This search looks for the strain along [111] under uniaxial stress that brings the mean nearest-neighbour distance of CdS (zinc blende) to 2.529 Å. A deviation of up to 0.001 Å is accepted. All runs use PBEsol in VASP. Only the settings 0, +1.2, +2.4 and +3.6 % were available for the runs.

We begin at 0 %. The result is 2.526 Å. The value obtained so far is too low. Since stretching a crystal usually moves its atoms apart, the search moves to +1.2 %. This run gives 2.529 Å. The result falls within the tolerance. In total, the search took two runs.